Among 9 crystals of space group P321, we look for one whose formation energy is −2.518 eV/atom, to within 0.020 eV/atom. Each candidate is calculated separately with PBE+U, using VASP.

We already know the mean atomic mass of each crystal, and the table gives these values.

<table>
<tr><th>candidate</th><th>mean atomic mass (u)</th></tr>
<tr><td>K6TiCr2F18</td><td>27</td></tr>
<tr><td>Co2NiBi6O18</td><td>64</td></tr>
<tr><td>Sr3CoGe5O14</td><td>40</td></tr>
<tr><td>Sr3MnGe5O14</td><td>39</td></tr>
<tr><td>AlCoAgF6</td><td>34</td></tr>
<tr><td>La3TiCr5O14</td><td>41</td></tr>
<tr><td>Ba3CoGe5O14</td><td>46</td></tr>
<tr><td>Ca3CoGe5O14</td><td>33</td></tr>
<tr><td>LiCoPbF6</td><td>43</td></tr>
</table>

For crystals of space group P321, earlier results suggest a simple trend: the mean atomic mass and the formation energy tend to rise together, so a higher mean atomic mass mostly means a higher formation energy. We let this trend guide the search. We start the search with AlCoAgF6 and obtain −2.715 eV/atom. Since the value is too low, the next candidate should have a higher mean atomic mass. We take Sr3MnGe5O14, with 39 u, which gives −2.528 eV/atom. The result lies within the tolerance, which makes this the crystal sought. No further candidates need to be checked.